## Film height of Ge4P2BrCl (single layer) as a function of strain along the line at right angles to a shortest lattice vector under uniaxial stress

We search for the strain along the line at right angles to a shortest lattice vector under uniaxial stress that brings the film height of Ge4P2BrCl (single layer) to 8.20 Å within 0.01 Å, using PET-OMAD-S in UPET. The setup permits calculations at 0, +1.5, +3 and +6 % and at no other settings.

The search begins at 0 %, which gives 8.30 Å. The search opens at the extreme end of the range, and the result there is too high. That leaves settings on one side only. We run +3 % next and obtain 8.26 Å.

The linear estimate from the last two runs puts the target near +7.5 %. We run the closest setting, +6 %, and get 8.20 Å. That meets the target of 8.20 Å within the tolerance, and the search stops.